A crystal with the chosen ionisation energy among films that contain tellurium

Of 9 films that contain tellurium, I want the one whose ionisation energy is 5.9 eV, within 0.1 eV. Calculations with WC in Quantum ESPRESSO 7.5 are done for one candidate at a time. Structural relaxation was done beforehand with PBE.

Below, the candidates are listed with their band gap, taken from earlier calculations.

| candidate | crystal structure | film | band gap (eV) |
|---|---|---|---|
| Al4TeSeC2(11-20) | – | 7 Å, Se at the surface | 0.9 |
| Cd2HgTe3(100) | I-4m2 | 7.1 Å | 1.1 |
| Al2TeC(11-20) | – | 7 Å, Te at the surface | 0.8 |
| PtTe2(10-10) | CdI2 type | 3.5 Å | 0.4 |
| MgTe(10-10) | wurtzite | 8.0 Å | 2.4 |
| CdPbTeSe(11-20) | R3m | 6.5 Å | 1.6 |
| Bi2Sb2Te3Se3(010) | Cm | 8.4 Å | 1.1 |
| MgCd2Te3(11-20) | P3m1 | 9.3 Å | 1.7 |
| SnPbTeS(010) | Cm | 6.6 Å | 0.5 |

For films that contain tellurium, those whose band gap is larger have mostly had an ionisation energy that is higher as well, according to earlier results. That guides which candidate comes next.

The first candidate is Cd2HgTe3(100), and its ionisation energy comes out as 5.2 eV.

Below target. The next choice is MgCd2Te3(11-20), with a larger band gap of 1.7 eV, giving 5.5 eV.

Since the value is too low, a larger band gap is needed. MgTe(10-10) has 2.4 eV and gives 5.9 eV.

So this is the crystal that fits the target of 5.9 eV. The search ends after three runs.